Which of these 14 crystals of space group C2/m that contain oxygen has a band gap of 1.64 eV, within 0.20 eV? We find out by calculating one candidate after another with r2SCAN+rVV10 in the unnamed code. Known formation energies of the candidates, from earlier calculations:

| candidate | formation energy (eV/atom) |
|---|---|
| Co2As2O7 | -1.3105 |
| In2Ag3BiO6 | -1.1173 |
| V2Cd2O7 | -2.1937 |
| W2S3O3 | -1.2280 |
| Sr4MnCuO6 | -2.5576 |
| Y2Si2O7 | -3.5573 |
| Lu2Pb2O7 | -2.1934 |
| Sc2O3 | -3.8460 |
| SrW2O6 | -2.5893 |
| HfTiO4 | -3.5513 |
| LiGaCo2O4 | -1.2902 |
| Lu2Si2O7 | -3.5364 |
| Mg4Zn2CdO7 | -2.3207 |
| ScIn2Cu3O6 | -1.7638 |

Among crystals of space group C2/m that contain oxygen, a higher formation energy has mostly gone with a smaller band gap in earlier results, so the search uses that.

We start with Sc2O3, which gives 4.35 eV. Above target. Next is Mg4Zn2CdO7, with a higher formation energy of -2.3207 eV/atom. Result: 2.29 eV. A straight line through the last two results puts the target at a formation energy of about -1.8394 eV/atom. Of the candidates left, ScIn2Cu3O6 comes nearest, at -1.7638 eV/atom, and gives 1.40 eV. Linear estimate from the last two results: a formation energy of about -1.9140 eV/atom. The closest remaining candidate is Lu2Pb2O7 (-2.1934 eV/atom). Result: 1.56 eV. This is the crystal that was sought, with a value matching 1.64 eV.